### Searching crystals of three elements for a target mean nearest-neighbour distance

The search covers 11 crystals of three elements. The goal is a mean nearest-neighbour distance within 0.030 Å of 2.289 Å, computed with MACE-MPA-0 in MACE for one candidate after another. The mean atomic mass of each candidate is already known:

```
candidate	mean atomic mass (u)
ZrPb2O6 (P-3m1)	66.85
Zr3Mo2Si3 (P6_3/mcm)	68.73
SnSO (P2_13)	55.59
TiCrN2 (P2/m)	31.97
CoNi3Si8 (Cmmm)	38.31
VCdN2 (R-3m)	47.84
KYS2 (R-3m)	48.03
LaCoNi4 (Cmmm)	72.10
ZrTiN2 (P3m1)	41.78
HfTi3O8 (P2)	37.51
MgHgS2 (P-4m2)	72.25
```

Earlier results for crystals of three elements show that those with a higher mean atomic mass mostly have a larger mean nearest-neighbour distance. This guides the choice.

The first calculation, for Zr3Mo2Si3, gives a mean nearest-neighbour distance of 2.681 Å. The last result is above the target, so VCdN2 follows, whose mean atomic mass of 47.84 u is lower. It yields 2.147 Å. A straight line through the last two results puts the target at a mean atomic mass of about 53.40 u. Of the remaining candidates, SnSO comes nearest (55.59 u) and gives 2.315 Å. This is the crystal the search was looking for. It took three runs.